At which biaxial strain in the (0001) plane does ZnS (wurtzite) have a strain normal to the plane of 0.61 %? A deviation of up to 0.10 % is accepted. The search uses PBE calculations run in VASP. Runs are possible only at the following settings: -2.4, -1.2, +1.2 and +2.4 %.

A first run at +2.4 % gives -1.34 %. The last result was too low. It follows from physics that a crystal that is stretched in a plane usually gets thinner across it. The search accordingly proceeds to -1.2 %. The run gives 0.68 %. The setting -1.2 % gives 0.68 %. The target is met after two runs.